Which of 9 crystals that contain zirconium reaches a maximum zone-centre phonon frequency without LO shift of 219 cm⁻¹, within 20 cm⁻¹? To answer this, I computed the maximum zone-centre phonon frequency without LO shift of one candidate at a time with SevenNet-l3i5 in SevenNet.

The volume per atom of every candidate is known from earlier calculations and is given in the following table.

```
candidate	structure	volume per atom (Å³)
KSrZrNbO6	F-43m	14.10
ZrHfRu2O8	C222	13.44
Zr3Si5C8	P3m1	12.80
ZrHfPb2O6	Pmm2	14.86
Zr3HfO8	Immm	13.18
ZrSnSe3	R3m	30.84
CaLi2ZrS4	Pc	19.90
Zr2HfAlN4	I-4m2	11.50
Ca2ZrO4	I4/mmm	14.89
```

Earlier results for crystals that contain zirconium show that those with a larger volume per atom mostly have a lower maximum zone-centre phonon frequency without LO shift. I used this trend to guide the choice of candidates.

I began with ZrHfRu2O8 and found a maximum zone-centre phonon frequency without LO shift of 805 cm⁻¹. Since the result is above the target, the next candidate was ZrSnSe3, with a larger volume per atom of 30.84 Å³. This gave 214 cm⁻¹. This crystal is therefore the one I was looking for.